## Searching among crystals that contain aluminium for a given minimum direct gap

With PBEsol in Quantum ESPRESSO, the minimum direct gap of 15 crystals that contain aluminium is calculated in turn to find one within 0.100 eV of 3.722 eV. Before these calculations, all structures had been relaxed with PBE. The table lists the known mean atomic mass of every candidate.

```
candidate           mean atomic mass (u)
AlGa3O6 (Cm)                          33
LaAlO3 (Imma)                         43
AlGaCdS4 (P2)                         48
ScAl5N6 (R3)                          22
AlP (zinc blende)                     29
LiAlW2O8 (P2)                         44
AlInCu2Se4 (P-3m1)                    73
AlGaInN3 (Cm)                         42
Al2InN3 (Cm)                          35
Sc2AlGaN4 (R3m)                       30
GaAl3N4 (Pm)                          26
Al2InN3 (Cmc2_1)                      35
ScAl3O6 (Cm)                          22
ScAlN2 (R-3m)                         25
Al2O3 (R-3)                           20
```

Earlier results for crystals that contain aluminium show that those with a higher mean atomic mass mostly have lower values of minimum direct gap. This guides the choice.

The first candidate is AlP, with a minimum direct gap of 2.961 eV. That is too low, so a crystal with a lower mean atomic mass comes next: ScAl5N6, with 22 u. It gives 3.753 eV. That meets the target of 3.722 eV, and the search stops after two runs.